### Which of the crystals of three elements has the wanted band gap

A band gap of 1.02 eV, within 0.10 eV, is wanted from one of 10 crystals of three elements. Calculations with PBE+D3 in CP2K test the candidates one after another. The structures were relaxed beforehand with PBEsol. The candidates and their known mean atomic mass are as follows.

```
candidate,mean atomic mass (u)
AlGa7Bi8 (P-4m2),136.68
InCuO2 (R-3m),52.59
Cd3AuP6 (P-1),72.00
LaAlO3 (Imma),42.78
Hg6Te5Se (Cm),160.04
In4SbAs3 (Pmm2),100.73
In2HgSe4 (I-4),106.59
ZnSnN2 (R3m),53.03
Cd3SiO5 (P4/nmm),49.48
Ge2SiN4 (I-42d),32.77
```

Earlier results for crystals of three elements link the two properties: a higher mean atomic mass usually means a smaller band gap. We use this to choose.

The first calculation, for ZnSnN2, gives a band gap of 0.00 eV.

This lies below the target. We move to a lower mean atomic mass and pick Ge2SiN4 (32.77 u). It gives 2.52 eV.

The last two results, joined by a straight line, point to a mean atomic mass of about 44.83 u. Nearest among the remaining crystals is LaAlO3, with 42.78 u. Its result is 3.72 eV.

With LaAlO3, the value moved away from the target. So the mean atomic mass does not settle the result by itself. We keep searching. We need to come down, so we choose InCuO2, whose mean atomic mass is higher, at 52.59 u. This gives 0.27 eV.

A straight line through the last two results puts the target at a mean atomic mass of about 50.46 u. The closest remaining candidate is Cd3SiO5, at 49.48 u. It gives 1.04 eV.

So this crystal is the one. The search took five runs.